### Screening crystals with the Heusler structure that contain copper for a target minimum optical phonon frequency

The aim is to find which of 9 crystals with the Heusler structure that contain copper has a minimum optical phonon frequency of 116.27 cm⁻¹, within 0.70 cm⁻¹. The minimum optical phonon frequency is calculated with PET-OMAD-S in UPET 0.3.1, one candidate at a time. The table below gives the bulk modulus of each candidate, taken from earlier calculations.

| candidate | bulk modulus (GPa) |
|---|---|
| TiAlCu2 | 131.7 |
| LiCu2Ge | 98.4 |
| HfInCu2 | 125.9 |
| YInCu2 | 90.4 |
| ScAlCu2 | 107.1 |
| ZrAlCu2 | 127.2 |
| HfAlCu2 | 133.4 |
| LiZnCu2 | 92.4 |
| ZrZnCu2 | 127.3 |

Previous work on crystals with the Heusler structure that contain copper indicates that a higher bulk modulus usually accompanies a higher minimum optical phonon frequency. This relation helps decide which candidate to try next. The search starts with YInCu2. Its calculated minimum optical phonon frequency is 107.79 cm⁻¹. The value is below the target. The next candidate therefore has a higher bulk modulus: ScAlCu2, at 107.1 GPa, gives 116.36 cm⁻¹. This crystal is therefore the one that was looked for, and the search ends here.